## Matching a target band gap across crystals that contain zinc

Which of 11 crystals that contain zinc has a band gap of 1.951 eV, within 0.080 eV? We calculate the band gap one candidate at a time with PBEsol in GPAW 26.7.0. We take the structures from an earlier relaxation with PBE.

For each candidate we already know the mean atomic mass, as listed below.

| candidate | structure | mean atomic mass (u) |
|---|---|---|
| Zn2GeP2Br2 | C2 | 61 |
| ZnS | wurtzite | 49 |
| ZnCd5S6 | P31m | 68 |
| Zn4Te3O | P-43m | 83 |
| ZnHgSe2 | P3m1 | 106 |
| MgZnCd2Te4 | I-4 | 103 |
| ZnNiC2O6 | R-3 | 24 |
| CdZnS2 | P6_3mc | 60 |
| ZnSiSbP | Pmm2 | 62 |
| ZnGeO3 | Ibam | 37 |
| Zn2SeS | P-4m2 | 60 |

Earlier results for crystals that contain zinc suggest a rule of thumb. If the mean atomic mass is higher, the band gap is mostly smaller, and this steers the search.

For ZnHgSe2, the first candidate, we get 0.000 eV.

Since the value is too low, we try ZnS, which has a lower mean atomic mass (49 u). It gives 1.936 eV.

So this crystal is the one we look for, found after two runs.